# Which of the crystals of space group I4/mcm had the wanted maximum instantaneous d-shell moment

The goal was to find, among 11 crystals of space group I4/mcm, a crystal with a maximum instantaneous d-shell moment of 1.394 μB, give or take 0.030 μB. Candidates were calculated one by one with PBEsol+DMFT in w2dynamics. The atomic positions and cells came from an earlier relaxation with PBEsol. The DMFT results are for the paramagnetic state at 600 K.

Earlier calculations had already given the maximum lasting d-shell moment of each candidate, as listed below.

| candidate | max. lasting moment of a d shell (μB) |
|---|---|
| FeBi2 | 2.10 |
| Mn2B | 0.35 |
| MnGe2 | 1.15 |
| Fe2B | 0.86 |
| In2Co | 0.23 |
| Mn2C | 0.51 |
| CoGe2 | 0.11 |
| CaMoO3 | 0.62 |
| FeGe2 | 0.79 |
| SrMoO3 | 0.45 |
| In2Rh | 0.05 |

Among crystals of space group I4/mcm, a larger maximum lasting d-shell moment had mostly gone together with a larger maximum instantaneous d-shell moment in earlier results. The search made use of this. In2Rh was calculated first. Its maximum instantaneous d-shell moment came to 1.141 μB. The result fell short, so a crystal with a larger maximum lasting d-shell moment came next. SrMoO3, at 0.45 μB, gave 1.751 μB. Joining the last two results with a straight line suggested a maximum lasting d-shell moment near 0.22 μB. In2Co, at 0.23 μB, was the nearest remaining choice and gave 1.401 μB. That was close enough to 1.394 μB, so this crystal was the one the search had been looking for. It took three runs.